## A search among crystals with the half-Heusler structure for a chosen transverse speed of sound

In this section I look among 8 crystals with the half-Heusler structure for one whose transverse speed of sound is 2.247 km/s, to within 0.040 km/s. Each candidate was calculated in turn with LDA, using GPAW.

From earlier calculations, the mean nearest-neighbour distance of each candidate is already known. I list these values in the following table.

<table>
<tr><th>candidate</th><th>mean nearest-neighbour distance (Å)</th></tr>
<tr><td>HfPdPb</td><td>2.7297</td></tr>
<tr><td>MgNiP</td><td>2.3778</td></tr>
<tr><td>HfRhAs</td><td>2.5873</td></tr>
<tr><td>TiRhAs</td><td>2.5064</td></tr>
<tr><td>TiCoP</td><td>2.3179</td></tr>
<tr><td>ZrRhAs</td><td>2.5959</td></tr>
<tr><td>LiHgP</td><td>2.6023</td></tr>
<tr><td>ZnGaAu</td><td>2.5819</td></tr>
</table>

Earlier results for crystals with the half-Heusler structure show that those with a larger mean nearest-neighbour distance mostly have a lower transverse speed of sound. I use this to guide the choice of the next candidate.

1. A first calculation, for MgNiP, gives 3.164 km/s.
2. Since the value exceeds the target, the next candidate should have a larger mean nearest-neighbour distance. I chose TiRhAs (2.5064 Å) and obtained 2.805 km/s.
3. A straight line through the last two results puts the target at a mean nearest-neighbour distance of about 2.7063 Å. Of the remaining candidates, HfPdPb comes nearest, at 2.7297 Å, and it gives 2.086 km/s.
4. This is too low, so I turned to a crystal with a smaller mean nearest-neighbour distance: LiHgP, whose mean nearest-neighbour distance is 2.6023 Å. It gives 2.250 km/s.

This crystal is the one sought, and four runs were enough to find it.